**Searching crystals that contain platinum for a target band gap**

Using G0W0@PBEsol in VASP, I calculate the band gap of 14 crystals that contain platinum one at a time until one gives 1.81 eV within 0.08 eV. All structures come from an earlier relaxation with r2SCAN.

The table gives the known mean atomic mass of each candidate.

| candidate | structure | mean atomic mass (u) |
|---|---|---|
| Cs2PtC2 | P-3m1 | 97.0 |
| AgPt | CsCl type | 151.5 |
| PtP2 | Pa-3 | 85.7 |
| CuPt | CsCl type | 129.3 |
| AlPt3 | Cu3Au type | 153.1 |
| AlPt | CsCl type | 111.0 |
| ZnPt3O6 | Cmmm | 74.7 |
| GaPt | CsCl type | 132.4 |
| HgPt3O6 | Cmmm | 88.2 |
| PtSnS4 | P-4m2 | 73.7 |
| Ti3NiPt2Ge3 | I-4m2 | 90.0 |
| K2PtBr6 | Fm-3m | 83.6 |
| PtRu | CsCl type | 148.1 |
| Rb2PtC2 | P-3m1 | 78.0 |

My choice was guided by earlier results for crystals that contain platinum. In these, a higher mean atomic mass mostly comes with a smaller band gap. For AgPt, the first candidate, I get 0.00 eV. Too low, so next comes Cs2PtC2 with a lower mean atomic mass of 97.0 u, giving 1.76 eV. With this result, the search is complete. This is the crystal I was after.